**Selecting a candidate by minimum direct gap from crystals of four elements**

Target: a minimum direct gap of 0.36 eV, within 0.04 eV, among 10 crystals of four elements. Each candidate is calculated in turn with vdW-DF-C09 in SIESTA. The crystal structures had been relaxed with PBE+D3(BJ) before these calculations. Each candidate's mean atomic mass is available beforehand, as listed here.

\begin{tabular}{lrr}
\hline
candidate & structure & mean atomic mass (u) \\
\hline
GeSnSe2S2 & Pm & 68.90 \\
ScGaTeSe2 & R3m & 80.04 \\
GeSn3Se4S4 & P3m1 & 72.74 \\
WMo3SeS7 & P3m1 & 64.59 \\
ZnCdH2F2 & Cmmm & 36.30 \\
LuVAs2Cl2 & Pm & 74.44 \\
WMoSe3S & P3m1 & 91.46 \\
CaCdH2F2 & Cmmm & 32.08 \\
WMo3Se3S5 & P3m1 & 72.41 \\
CuBiI2Br2 & P2/m & 114.36 \\
\hline
\end{tabular}

Earlier results for crystals of four elements show that those with a higher mean atomic mass mostly have a smaller minimum direct gap. This guides the choice of candidates.

The first candidate is WMo3SeS7, and its minimum direct gap comes out as 1.28 eV.

Too high. Moving to a higher mean atomic mass, the next candidate is WMoSe3S (91.46 u), which gives 1.32 eV.

Contrary to the trend, WMoSe3S moves the result away from the target. The search proceeds with mean atomic mass as a rough guide only. With the result too high, the search moves to CuBiI2Br2, whose mean atomic mass is 114.36 u, a higher value. It yields 0.34 eV.

Target of 0.36 eV met. This crystal is the one the search was after.